Calculations with PET-OMat-S in UPET are used to find the biaxial strain in the (111) plane at which TaCo2 (cubic Laves) has a volume per atom of 12.541 Å³, to within 0.020 Å³. The choice is limited to -1, -0.5, 0, +0.5 and +1 %, because runs were possible only at these settings.

The search begins at 0 %, and the result there is 12.630 Å³. Up to this point the value was too high. It is known that stretching a crystal usually gives it more volume, so the search moved to -1 % and obtained 12.466 Å³. The last two runs give a linear estimate of about -0.54 %. The nearest setting to this is -0.5 %, where the result is 12.548 Å³. This meets the target within the tolerance, which ended the search.